### Screening of crystals of space group P2/m that contain sulfur for a given bulk modulus

Among 9 crystals of space group P2/m that contain sulfur, we searched for one with a bulk modulus of 40.93 GPa to within 0.60 GPa. Each candidate was calculated in turn with MACE-MPA-0 as implemented in MACE.

The formation energy of each candidate is known from earlier calculations and is listed below.

```
candidate    formation energy (eV/atom)
Hg4Te2SeS                       -0.0169
Sn4Te2SeS                       -0.3561
Pb6SeS5                         -0.5472
KYSO                            -2.2571
GaCdS2Cl                        -0.5923
NiCuSe2S2                       -0.1617
Ge2Sn4Se3S3                     -0.3350
NaV2S4                          -0.9766
CrAgWS4                         -0.4341
```

For crystals of space group P2/m that contain sulfur, earlier results indicate that the bulk modulus is mostly higher where the formation energy is higher. The choice of candidates follows this trend. The first calculation, for Pb6SeS5, gave 48.72 GPa. Since the value was above the target, we chose a crystal with a lower formation energy. The choice was NaV2S4, at -0.9766 eV/atom, which gave 35.32 GPa. The last two results define a straight line that reaches the target at a formation energy of about -0.7968 eV/atom. The nearest remaining candidate, GaCdS2Cl with -0.5923 eV/atom, gave 43.00 GPa. After three runs, no candidate met the search criterion. The values obtained, together with the selection rule, place the formation energy of the sought crystal between -0.9766 eV/atom and -0.5923 eV/atom. No remaining untested crystal has a formation energy in that range. The nearest value, 43.00 GPa, was obtained for GaCdS2Cl.